### Density of Rb2BrF (P4/mbm) as a function of pressure

The aim is the pressure at which Rb2BrF (P4/mbm) has a density of 3.90 g/cm³, within 0.06 g/cm³. Runs with PBE in the unnamed code are used to find it. Runs are available only at 0, 2, 4 and 8 GPa.

A first calculation at 0 GPa yields 3.46 g/cm³. It is known that pressure raises the density. The value so far being too low, 2 GPa was chosen next and gave 3.89 g/cm³. This meets the target of 3.90 g/cm³ within the tolerance, and the search stops after two runs.